**Finding the strain along [0001] under uniaxial stress that gives Ga2O3 (R-3c) the wanted transverse strain**

At what strain along [0001] under uniaxial stress does Ga2O3 (R-3c) reach a transverse strain of −0.36 %, within 0.05 %? To find out, I run calculations with PET-OMAD-S in UPET. For reference, the settings that can be run are -2, -1, +1 and +2 %. Values in between cannot be computed directly.

Starting at +2 %, the calculation gives −0.47 %.

The value so far is too low. Since a crystal that is stretched in one direction usually shrinks across it, the next run moves to +1 %, which gives −0.24 %. The search ends without a match. The target of −0.36 % lies between the results of +1 % and +2 %, which are neighbours among the available settings, yet both fall outside the tolerance. +2 % comes closest, at −0.47 %. Interpolating linearly between the two gives about +1.5 % for the target.